## Finding the biaxial strain in the (010) plane that gives Ta2O5 (Cmmm) a set effective hole mass

For Ta2O5 (Cmmm), the biaxial strain in the (010) plane that gives an effective hole mass of 2.10 mₑ, within 0.01 mₑ, is sought with PBEsol calculations in VASP. Runs can be made at -1.2, 0, +1.2 and +2.4 % and at no other settings.

Starting at 0 % gives 2.18 mₑ. This is above the target. To find the direction, a second run follows at +1.2 %, giving 2.23 mₑ. The last two runs, joined by a straight line, point to about -1.9 %. -1.2 % is the closest available and gives 2.10 mₑ. That is close enough to 2.10 mₑ, within tolerance, so no further run is made.